Our question: which of 14 crystals of space group I4_1/amd has a density of 6.95 g/cm³, within 0.20 g/cm³? We calculate the density for one candidate at a time, with PBE in the unnamed plane-wave code.

The mean atomic mass needs no new calculation. Here are the known values for all candidates.

| candidate | mean atomic mass (u) |
|---|---|
| Nb2Br | 88.57 |
| Sb | 121.76 |
| SiS4 | 31.27 |
| Cr | 52.00 |
| Be2Hg | 72.87 |
| InTe2 | 123.34 |
| BeTe2 | 88.07 |
| Ba2Na | 99.22 |
| Cl | 35.45 |
| Ba2Sr | 120.76 |
| B2C | 11.21 |
| Zn | 65.38 |
| Ge2Sb | 89.01 |
| CaC4O4 | 16.90 |

Among crystals of space group I4_1/amd, a higher mean atomic mass mostly goes with a higher density. This guides our choice. The first candidate is Zn. Its density comes out at 6.26 g/cm³. Since the value is too low, a crystal with a higher mean atomic mass is chosen next. This is Be2Hg, with 72.87 u, and it gives 6.45 g/cm³. Fit a straight line to the last two points. The target falls at a mean atomic mass of roughly 92.58 u. We pick Ge2Sb (89.01 u), the nearest one left. We get 6.43 g/cm³. Against expectation, Ge2Sb moved us away from the target. The mean atomic mass does not settle everything. We continue the search. With the result below the target, the search moved to Ba2Na, whose mean atomic mass is higher at 99.22 u, and obtained 2.84 g/cm³. Ba2Na did not behave as the rule of thumb predicts. Its result lies further from the target. So more than the mean atomic mass is at play. On to the next step. To bring the value up, the next candidate has a higher mean atomic mass: Sb (121.76 u). The result is 6.85 g/cm³. So this is the crystal that matches the target of 6.95 g/cm³. The search ends.